Candidate selection for a required volume per atom among crystals that contain copper

This memo sets out a search among 11 crystals that contain copper for a volume per atom of 13.31 Å³ within 0.20 Å³, calculating one candidate at a time with LDA in VASP. Each candidate's mean atomic mass is known in advance, as shown here.

```
candidate   structure  mean atomic mass (u)
Ga2Cu          P4/mmm                    68
Cu3Au      Cu3Au type                    97
InCu2        P6_3/mmc                    81
CuO              R-3m                    40
CuF2           P2_1/c                    34
CuF          wurtzite                    41
CuTe             Pmmn                    96
Cu3Ge           P-6m2                    66
CuAu           P4/mmm                   130
CuF         CsCl type                    41
ScCu3           Fm-3m                    59
```

For crystals that contain copper, previous results indicate that the volume per atom is mostly larger where the mean atomic mass is higher. The choice of the next candidate follows this trend.

1. Starting with CuO, the volume per atom comes out at 8.78 Å³.
2. The value falls short of the target. We therefore moved to InCu2, whose mean atomic mass is higher at 81 u, and obtained 14.17 Å³.
3. From the last two results, a linear estimate puts the target at a mean atomic mass of roughly 74 u. Among those left, Ga2Cu is nearest with 68 u. It yielded 14.57 Å³.
4. The result for Ga2Cu moved away from the target, contrary to the rule of thumb, so the mean atomic mass is not the only factor at work. Being too high, this points towards a lower mean atomic mass. The candidate ScCu3, with a mean atomic mass of 59 u, gives 13.21 Å³.

That identifies the crystal sought. The search is complete after four runs.